For NaLiS2 (P6_3/mmc), we need the biaxial strain in the (0001) plane at which its band gap comes to 1.02 eV within 0.01 eV. We find it with PBE runs in ABINIT 10.8.3. Only the settings 0, +0.75, +1.5 and +2.25 % are available for runs.

At +1.5 %, the first result is 0.98 eV. The value is below the target. With only one point, the direction is unclear, so we try 0 % and get 0.88 eV.

The linear estimate from the last two runs is about +2.10 %. At +2.25 %, the nearest setting available, the result is 1.02 eV. That is close enough to the target of 1.02 eV, and the search stops here.